The aim was a lattice parameter c of 17.9932 Å for Pb6TeSe2S3 (P4/mmm), to within 0.0100 Å, by adjusting the pressure. The calculations used PET-OMAD-S in UPET. No settings other than 0, 0.5, 1 and 2 GPa can be used for the runs.

At 0 GPa, the calculation gives 18.2109 Å. Because pressure usually shortens the lattice parameters, and the current value is too high, the appropriate next step is 1 GPa. The run there gives 18.0951 Å.

Linearly, the target would be reached at about 1.88 GPa. The nearest setting available is 2 GPa, and it yields 17.9914 Å. That is close enough to the target of 17.9932 Å, and the search concludes after three runs.